At which pressure does the lattice thermal conductivity at 300 K of Al2SbAs (P-4m2) reach 34.53 W/(m K), within 0.30 W/(m K)? This question is answered by calculations with PBEsol in VASP. Each run must use one of the following settings: 1, 2, 3 and 4 GPa.

The run at 4 GPa serves as a starting point and gives 30.44 W/(m K).
An extreme setting was tried first. Its result falls short of the target, which leaves settings on one side only. Next: 2 GPa, with 34.38 W/(m K).
Since this is within the tolerance, the search is complete.